## Finding the pressure that gives Al3As2P (P3m1) a prescribed volume per atom

For Al3As2P (P3m1), the volume per atom depends on the pressure. The aim is to find the setting that gives 21.067 Å³ within a tolerance of 0.050 Å³, and PBEsol calculations in VASP 6.6.1 are used for this. It is assumed that runs are possible at 0, 1, 2, 3 and 4 GPa and at no other settings.

A first run is made at 2 GPa, and a value of 21.532 Å³ is obtained. It is known that pressure lowers the volume per atom. With the current value too high, the setting is therefore moved to 3 GPa, and 21.286 Å³ is obtained. Drawing a straight line through the two most recent results places the target at about 3.9 GPa. The calculation is carried out at 4 GPa, the setting closest to this, giving 21.054 Å³. Since this lies within the tolerance, no further run is needed.